A prescribed volume per atom for BaO2 (I4/mmm) and the share of Ba replaced by Sr required to reach it

For BaO2 (I4/mmm), the share of Ba replaced by Sr is sought at which the volume per atom amounts to 14.5 Å³, with a tolerance of 0.1 Å³. Calculations with r2SCAN+D3(BJ) in the unnamed code serve to find it. The settings open to calculation are restricted to 0, 25, 50, 75 and 100 %.

The starting point is 0 %, for which 16.4 Å³ is found. The first run was made at the outermost setting available, and the value it gave lies above the target. Only settings on one side therefore remain, and the next run is made at 50 %, which gives 15.2 Å³. A linear estimate from the last two runs places the target at about 79 %. The run is therefore made at 75 %, the nearest available setting, and yields 14.5 Å³. Since this falls within the tolerance, the search is complete, three runs having been made.